## Search over biaxial strain in the (001) plane for a target in-plane stress in Ni3RuSiGe3 (Pm)

Using PBEsol in VASP, we searched for the biaxial strain in the (001) plane that brings the in-plane stress of Ni3RuSiGe3 (Pm) to -7.33 GPa, with a tolerance of 0.70 GPa. The set of settings we were able to run comprises -2.4, -1.2, +1.2 and +2.4 % and nothing else.

Our starting point was +1.2 %, where the calculation gave 3.18 GPa.

Since more stretching needs more tensile stress, and the value found so far was too high, the search shifted to -2.4 %, where the result was -7.10 GPa. Since this is within the tolerance, the search was complete.